Search among crystals that contain tellurium for a target longitudinal speed of sound

This section describes how I searched 9 crystals that contain tellurium for a longitudinal speed of sound of 4.50 km/s (within 0.06 km/s), computing the longitudinal speed of sound for each candidate in turn with WC in SIESTA. The volume per atom of each candidate is known from earlier calculations and is listed below.

```
candidate,structure,volume per atom (Å³)
Hg2TeSe,R3m,32.09
Zn3TeS2,I-4m2,22.41
GaInAg2Te4,I-4,32.14
Sn3Te2S,P-3m1,28.98
HfRuTe,half-Heusler,20.47
Hg3TeS2,I-4m2,28.58
Cd3TeS2,I-4m2,27.84
PtTeS,F-43m,24.58
Cu2HgSiTe4,I-42m,28.01
```

Earlier results for crystals that contain tellurium show that those with a larger volume per atom mostly have a lower longitudinal speed of sound. I used this to guide the choice of the next candidate.

The longitudinal speed of sound of PtTeS, the first candidate, is 3.11 km/s.

Because this is too low, I picked HfRuTe next, with a smaller volume per atom (20.47 Å³). The calculation yields 4.60 km/s.

To bring the result down, I turned to Zn3TeS2, which has a larger volume per atom of 22.41 Å³. Its result is 4.54 km/s.

That is within the tolerance of the target, and I stopped the search at this crystal.